# Crystals of three elements: looking for a given maximum zone-centre phonon frequency without LO shift

Using MACE-MPA-0 in MACE, we calculate the maximum zone-centre phonon frequency without LO shift of candidates from a set of 10 crystals of three elements, one at a time, until one lies within 20 cm⁻¹ of 521 cm⁻¹. We already know the mean atomic mass of all candidates. Here it is:

| candidate | structure | mean atomic mass (u) |
|---|---|---|
| Al2CoPt | P4/mmm | 77 |
| ZrCu2Ag | Heusler | 82 |
| Ru2CO | P-6m2 | 58 |
| FeNi2Pd | R3m | 70 |
| Zr3Si3N8 | Pm | 34 |
| NiIrSi | half-Heusler | 93 |
| Li6CS | P-6m2 | 11 |
| Al3InN4 | I4/mmm | 31 |
| ZnGeN2 | P3m1 | 42 |
| SrTiO3 | R3m | 37 |

For crystals of three elements, earlier results suggest that the mean atomic mass and the maximum zone-centre phonon frequency without LO shift move in opposite directions: a higher mean atomic mass mostly means a lower maximum zone-centre phonon frequency without LO shift. The choice of candidate follows this rule. For Al3InN4, the first crystal we try, the result is 671 cm⁻¹. To bring the result down, we choose ZnGeN2, whose mean atomic mass of 42 u is higher. Its result is 716 cm⁻¹. The result for ZnGeN2 breaks the rule of thumb, a reminder that the mean atomic mass is not the only factor. The search continues. We are above the target. The next crystal, FeNi2Pd, has a higher mean atomic mass (70 u) and gives 276 cm⁻¹. Drawing a straight line through the last two points, we expect the target near a mean atomic mass of 54 u. We pick Ru2CO (58 u), the nearest remaining, and get 510 cm⁻¹. Its value is close enough to 521 cm⁻¹, which makes it the crystal we wanted. The search took four runs.